The goal was to identify which of 12 films with (11-20) faces has a surface energy of 1.63 J/m² to within 0.05 J/m². For this purpose, the surface energy was calculated with PBE in VASP, one candidate after another. For each candidate, the mean nearest-neighbour distance obtained in earlier calculations is given in the table below.

| candidate | crystal structure | film | mean nearest-neighbour distance (Å) |
|---|---|---|---|
| KYS2(11-20) | R-3m | 6.1 Å | 2.78 |
| In5As3P2(11-20) | R3m | 6.5 Å | 2.61 |
| Hf2PN(11-20) | R-3m | 5.1 Å | 2.32 |
| NiAs2O6(11-20) | P-31m | 9.7 Å | 1.83 |
| AlGaIn2Sb4(11-20) | R3m | 11.4 Å | 2.75 |
| KLuS2(11-20) | R-3m | 8.0 Å | 2.73 |
| Ga2In2AsP3(11-20) | R3m | 6.1 Å | 2.44 |
| Ga2SbAs(11-20) | R3m | 8.5 Å | 2.53 |
| PdTeSe(11-20) | P3m1 | 3.9 Å | 2.54 |
| HfWN2(11-20) | P-6m2 | 8.9 Å | 2.11 |
| SiC(11-20) | P3m1 | 4.6 Å | 1.69 |
| NaSbSeS(11-20) | R3m | 4.1 Å | 2.56 |

Since earlier results for films with (11-20) faces show that a lower surface energy is mostly found where the mean nearest-neighbour distance is larger, the search was directed accordingly.

The initial calculation, for NaSbSeS(11-20), gives 0.12 J/m². This is below the target, so we turned to a crystal with a smaller mean nearest-neighbour distance, namely SiC(11-20) (1.69 Å), which gives 2.47 J/m². A straight line through the last two results puts the target at a mean nearest-neighbour distance of about 2.00 Å. Of the candidates left, HfWN2(11-20) comes nearest, with 2.11 Å. It gives 1.64 J/m². The crystal thus meets the target of 1.63 J/m² within the tolerance and is the one the search was aimed at.